Problem: find the strain along [11-20] under uniaxial stress for which the volume per atom of Y3Sc2AlN6 (P3m1) equals 12.504 Å³ within a tolerance of 0.010 Å³. Calculations use PBE in VASP. Consider only -2.4, -1.2, 0, +1.2 and +2.4 %, since runs at any other setting are not possible here.

At 0 %, the calculation yields 12.611 Å³.

The value so far is too high. Since stretching a crystal usually gives it more volume, the next setting is −1.2 %. It gives 12.538 Å³.

The value moved toward the target but did not reach it, so we continue to −2.4 %. The result is 12.468 Å³.

The target 12.504 Å³ is bracketed by the adjacent settings −2.4 % and −1.2 %, but no setting gives a result within the tolerance. Of the two, −1.2 % is closer, at 12.538 Å³. A linear estimate places the target at about −1.8 %.